**Finding a crystal with a wanted formation energy among crystals that contain niobium**

Which of 14 crystals that contain niobium has a formation energy of −0.42 eV/atom, within 0.03 eV/atom? To find out, I calculated the formation energy of the candidates one at a time with r2SCAN in GPAW. The following table gives the mean nearest-neighbour distance of the candidates, taken from earlier calculations.

```
candidate             mean nearest-neighbour distance (Å)
NbNi3 (Pmmn)                                       2.5048
Nb2CrCN2 (P-3m1)                                   2.1394
HfNbW2Si4 (Pmm2)                                   2.5763
HfTiNb2Si8 (Cm)                                    2.5129
NbVC2 (Imma)                                       2.1466
TaNb2Ru2W (P4mm)                                   2.7412
Ti2TaNbCu2Ru2 (Pmm2)                               2.6479
Ta2NbMoP4 (P3m1)                                   2.5091
NbN (rock salt)                                    2.2037
NbW2CN2 (Pm)                                       2.0414
ZrNbSiC (R3m)                                      2.3590
Nb3Te4 (P6_3/m)                                    2.7993
Hf2Nb3C2N3 (Imm2)                                  2.2232
Nb2SnC (P6_3/mmc)                                  2.3941
```

The search was guided by a trend seen in earlier results for crystals that contain niobium, namely that a larger mean nearest-neighbour distance mostly comes with a higher formation energy.

The first calculation, for Nb2CrCN2, gave −0.89 eV/atom.

This value is too low. A larger mean nearest-neighbour distance was called for, so I chose NbNi3, at 2.5048 Å, which gave −0.29 eV/atom.

The last two results, taken on a straight line, point to a mean nearest-neighbour distance of about 2.4256 Å. With 2.3941 Å, Nb2SnC comes nearest of the remaining candidates, and its result was −0.52 eV/atom.

I regret that the search ended without finding a crystal that meets the requirement. By the rule that guided it and by the results obtained, the mean nearest-neighbour distance of the wanted crystal should fall between 2.3941 Å and 2.5048 Å. No untried candidate lies in that interval. Of all the crystals computed, Nb2SnC came closest, with −0.52 eV/atom.